Finding the strain along [110] under uniaxial stress that gives BaSrTi2O6 (P4mm) a target volume per atom

Using PET-MAD-S 1.6+D3(BJ) in UPET, the strain along [110] under uniaxial stress was adjusted from run to run to bring the volume per atom of BaSrTi2O6 (P4mm) to 12.221 Å³, within 0.009 Å³. The available settings are limited to -1.6, -0.8, 0, +0.8 and +1.6 %.

Run 1 is at 0 % and gives 12.270 Å³.
The current value is too high, and stretching a crystal usually gives it more volume. The search therefore continued with -1.6 %, which produced 12.188 Å³.
A straight line through the last two runs reaches the target at about -0.96 %. The nearest available setting is -0.8 %, which gives 12.227 Å³.
The value is accepted, being within the tolerance, and the search ends.